Among 15 crystals of space group R3m, I looked for one with a shear modulus of 21 GPa, within 2 GPa, calculating one at a time with PET-OMat-S in UPET. From calculations done before, the volume per atom of each candidate is as follows:

\begin{tabular}{lr}
\hline
candidate & volume per atom (Å³) \\
\hline
VGa3O7 & 12.476 \\
Ta3VCrC5 & 10.315 \\
MgZn4Se4S & 23.553 \\
Al2In3AsP4 & 24.628 \\
Rb4MoSeS3 & 35.406 \\
AlCoPt2 & 14.156 \\
AlIn6As2N5 & 18.380 \\
Ga6InSb4As3 & 28.253 \\
Ga4InSb3P2 & 27.396 \\
In5Sb4As & 35.151 \\
Al2BiP & 26.603 \\
NiAgAsCl & 18.519 \\
GaIn6SbAs6 & 29.713 \\
GeSe & 23.912 \\
ZnPbSeS & 26.653 \\
\hline
\end{tabular}

Earlier results for crystals of space group R3m show that those with a larger volume per atom mostly have a lower shear modulus, so I used that to guide the choice.

The first candidate was AlCoPt2, and its shear modulus came out as 74 GPa.

Since the result was too high, I moved to a crystal with a larger volume per atom, GeSe (23.912 Å³), and got 21 GPa.

That puts it within the tolerance, so I stopped the search with this crystal.